Locating a target formation energy within crystals that contain potassium

The search concerns which of 13 crystals that contain potassium has a formation energy of -1.06 eV/atom to within 0.09 eV/atom. Candidates are evaluated one by one using MACE-MPA-0 in MACE. For each candidate, the volume per atom obtained in earlier calculations is summarised in the table below.

```
candidate        structure  volume per atom (Å³)
K4ZnAs2               R-3m                37.259
KLiTa2O6               R32                12.401
KLaZr2O6              Pmm2                14.752
RbKPd3Te4             Fdd2                31.302
K5Li3O4              P-43m                18.458
K2TeBr6              Fm-3m                37.030
K2NbSbO6            P4/mmm                13.155
K4TeSe                R-3m                42.462
KLi2Ta2Nb2AgO12         R3                12.502
K6TaNbS16               C2                26.753
KAg3O2               P-3m1                23.491
K3TaNbSbO9            Amm2                13.135
KNaTaNbO6            F-43m                12.989
```

For crystals that contain potassium, it is known from earlier results that the formation energy is mostly higher where the volume per atom is larger. This relation is applied when candidates are chosen.

1. A value of -2.37 eV/atom is obtained for K3TaNbSbO9, the first candidate.
2. As the result is too low, K6TaNbS16 is calculated next, its volume per atom of 26.753 Å³ being larger. It yields -0.81 eV/atom.
3. The target is estimated at a volume per atom of about 24.571 Å³ by a straight line through the last two points, and KAg3O2, with 23.491 Å³, is the closest remaining choice. It gives -0.44 eV/atom.
4. The result for KAg3O2 moves away from the target, contrary to the rule of thumb, indicating that volume per atom alone does not determine the outcome. The search is continued. As the result is too high, K5Li3O4 is calculated next, its volume per atom of 18.458 Å³ being smaller. It yields -1.11 eV/atom.

This result is within the tolerance, so this crystal was identified as the one sought.